The share of Al replaced by In at which AlGaO3 (R-3) reaches a target density

For AlGaO3 (R-3), we search for the share of Al replaced by In at which the density equals 5.59 g/cm³ within 0.08 g/cm³. All runs use PBE in VASP 6.6.1. Runs are possible at 0, 25, 50, 75 and 100 %, and at no other setting.

A first run at 0 % returns 5.10 g/cm³. The run at the extreme setting returns a value below the target. This leaves settings on one side only, and the next candidate there is 50 %. It yields 6.01 g/cm³. A straight line through the last two runs reaches the target at about 27 %. The nearest available setting, 25 %, gives 5.56 g/cm³. That is close enough to the target 5.59 g/cm³, and the search ends. It takes three runs in total.